This section follows a search for the strain along [001] under uniaxial stress at which the transverse strain of SrO (rock salt) equals 0.44 % within 0.04 %, using PBEsol in VASP. The calculations can only be run at the following settings: -2, -1, +1 and +2 %.

A first calculation at +1 % yields −0.20 %.

As a crystal that is stretched in one direction usually shrinks across it, and the present value is too low, the search moves towards −1 %. With this setting we obtain 0.21 %.

Drawing a straight line through the last two results, we expect the target near −2.1 %. We run the closest available setting, −2 %, and obtain 0.43 %.

This agrees with the target within the tolerance, which concludes the search.